## Share of Zn replaced by Cd as a route to a target lattice parameter a in Mg4Zn3O7 (C2/m)

The aim is to find the share of Zn replaced by Cd at which Mg4Zn3O7 (C2/m) has a lattice parameter a of 9.7662 Å, within 0.0400 Å. Each run is an r2SCAN calculation in the unnamed code. The available settings are 0, 33.3, 66.7 and 100 %, and no others can be run.

Starting at 0 %, the calculation gives 9.4822 Å. The first run used a setting at one end of the range, and its result was too low. Only settings on one side of it remain. The next run uses 66.7 % and gives 9.8874 Å.

A linear estimate from the last two runs points to about 47 %. The closest setting on offer is 33.3 %. It gives 9.6927 Å. Both 33.3 % and 66.7 % fall outside the tolerance, although the target of 9.7662 Å lies between their results. They are neighbours, so no setting remains between them. The nearest result is that of 33.3 %, 9.6927 Å. A straight line through the two results meets the target near 46 %.